At which biaxial strain in the (001) plane does the density of Y3GeN3O2 (Fmm2) come to 5.763 g/cm³, within a tolerance of 0.006 g/cm³? To answer this, a series of CHGNet 0.3.0 calculations was run in the chgnet package. Calculations are available only at -0.75, 0, +0.75 and +1.5 %, so the answer can be given only in terms of these settings.

The search begins at 0 %, where the calculation yields 5.798 g/cm³. It is established that stretching a crystal usually lowers its density. As the value found up to this point is too high, the search continued at +0.75 %, where the calculation gave 5.763 g/cm³. The result is thus within the tolerance, which concludes the search after two runs.